This section searches for the pressure at which ScAlO3 (R32) has a volume per atom of 9.921 Å³, within 0.020 Å³. The runs use MACE-MPA-0 in MACE 0.3.16. No values are stored for settings other than 0, 2, 4 and 8 GPa.

At 0 GPa, the starting run gives 10.327 Å³.

So far the result is too high, and pressure lowers the volume per atom. This points to 4 GPa as the next setting. It gives 10.119 Å³.

Drawing a straight line through the last two results puts the target near 7.8 GPa. The closest setting on offer, 8 GPa, gives 9.930 Å³.

This is within the tolerance, so the search ends here.